The aim is to identify which of 12 crystals that contain cadmium has a formation energy of -0.76 eV/atom, to within 0.07 eV/atom. The formation energy is calculated with optB88-vdW in SIESTA 5.4.2, one candidate at a time. The following table lists the mean nearest-neighbour distance of the candidates, taken from earlier calculations.

```json
[
  {"candidate": "CdGe2SnO5", "structure": "P3m1", "mean nearest-neighbour distance (Å)": 2.152},
  {"candidate": "CdPSe3", "structure": "R-3", "mean nearest-neighbour distance (Å)": 2.368},
  {"candidate": "Zn2CdSe2S", "structure": "I-4m2", "mean nearest-neighbour distance (Å)": 2.450},
  {"candidate": "Cd2SeS", "structure": "R-3m", "mean nearest-neighbour distance (Å)": 2.782},
  {"candidate": "CaCdPF", "structure": "P4/nmm", "mean nearest-neighbour distance (Å)": 2.556},
  {"candidate": "CdSnO3", "structure": "C2/m", "mean nearest-neighbour distance (Å)": 2.096},
  {"candidate": "CdAsSe3", "structure": "R-3", "mean nearest-neighbour distance (Å)": 2.484},
  {"candidate": "Zn2Cd3HgTe6", "structure": "P3m1", "mean nearest-neighbour distance (Å)": 2.781},
  {"candidate": "Sc4ZnCdO8", "structure": "F-43m", "mean nearest-neighbour distance (Å)": 2.097},
  {"candidate": "Cd7Se3S4", "structure": "R3m", "mean nearest-neighbour distance (Å)": 2.596},
  {"candidate": "La2MgCdAg4", "structure": "P4/mmm", "mean nearest-neighbour distance (Å)": 3.112},
  {"candidate": "ZnCd3O4", "structure": "Pm-3m", "mean nearest-neighbour distance (Å)": 2.326}
]
```

As earlier results for crystals that contain cadmium show, those with a larger mean nearest-neighbour distance mostly have a higher formation energy as well, and this relationship informs the order in which candidates are examined. The search begins with La2MgCdAg4, for which the calculation gives -0.29 eV/atom. This value is too high, so a crystal with a smaller mean nearest-neighbour distance is considered next: Cd2SeS, whose mean nearest-neighbour distance is 2.782 Å. It gives -0.64 eV/atom. The straight line defined by the last two results reaches the target at a mean nearest-neighbour distance of approximately 2.669 Å. The next calculation is therefore made for Cd7Se3S4, whose mean nearest-neighbour distance of 2.596 Å is closest, and gives -0.71 eV/atom. As this value is within the tolerance of the target, the search is concluded, and this crystal is the one sought.